Which biaxial strain in the (111) plane gives ZnTe (zinc blende) a minimum direct gap of 1.895 eV, within 0.004 eV? Runs with r2SCAN+rVV10 in VASP are used to find it. The input structures had been relaxed with PBEsol. Runs are available only at -0.5, 0, +0.5 and +1 %.

The search starts at 0 %. The result is 1.888 eV. The value is below the target. The direction is not yet known. A second run at -0.5 % gives 1.897 eV. This value lies close enough to the target of 1.895 eV. The search is complete.